# A target maximum zone-centre phonon frequency without LO shift among crystals of three elements

We search 9 crystals of three elements for a maximum zone-centre phonon frequency without LO shift of 314 cm⁻¹. The tolerance is 10 cm⁻¹. Candidates are calculated one at a time with PBE in the unnamed code. The following table lists the volume per atom of the candidates. All values come from earlier calculations.

```
candidate,volume per atom (Å³)
ZnCr2S4 (spinel),18.0
Ni2SeS (P-6m2),14.5
Sc5PN4 (R-3m),12.7
GeSn3C2 (I-4m2),20.3
AlAgSe2 (I-42d),25.3
TaInS2 (P6_3/mmc),21.6
CdHgS2 (Pmn2_1),26.4
La3ScGe3 (P-6m2),28.9
Zr3Ge3N8 (R-3m),12.2
```

We know something from earlier results. In crystals of three elements, the maximum zone-centre phonon frequency without LO shift is mostly lower when the volume per atom is larger. The search uses this.

We start with La3ScGe3. The result is 242 cm⁻¹.

The result is too low. CdHgS2 has a smaller volume per atom, namely 26.4 Å³. It comes out at 269 cm⁻¹.

Linear estimate from the last two results: volume per atom about 22.2 Å³. Closest remaining candidate TaInS2 (21.6 Å³) gives 383 cm⁻¹.

The linear estimate from the last two results is a volume per atom of about 24.5 Å³. Among the remaining candidates, AlAgSe2 is nearest, with 25.3 Å³. The result is 343 cm⁻¹.

The search ends here without a match. From the results so far and the rule that guided the search, the wanted crystal should have a volume per atom between 25.3 Å³ and 26.4 Å³. None of the untried candidates has a volume per atom in that range. The closest result was that of AlAgSe2, at 343 cm⁻¹.